The aim here is to find the biaxial strain in the (0001) plane at which MgZnO2 (P3m1) has a volume per atom of 11.95 Å³ to within 0.01 Å³. We address this with PET-MAD-S 1.6 in UPET. Runs are available at -0.8, 0, +0.8 and +1.6 % and at no other settings.

Our first calculation was done at 0 %. It yields 11.81 Å³.
The value so far is too low. Since stretching a crystal usually gives it more volume, the next run moved to +1.6 %, which gave 11.95 Å³.
This meets the target of 11.95 Å³ within the tolerance, which concludes the search.